For Fe5Mo3 (Im-3m), the question is which biaxial strain in the (111) plane brings the volume per atom to 13.68 Å³, within 0.03 Å³. Runs with PBE in Quantum ESPRESSO settle it. We are restricted to the settings 0, +1.2, +2.4 and +3.6 %, since these are the only ones for which calculations can be run.

A first calculation at 0 % yields 13.08 Å³. The value so far is too low. Since stretching a crystal usually gives it more volume, the next setting lies on the side that corrects this, and it is +1.2 %. It gives 13.26 Å³.

A straight line through the last two points meets the target at about +4.0 %. The nearest available setting, +3.6 %, yields 13.68 Å³. With this result inside the tolerance, the search is complete. It took three runs.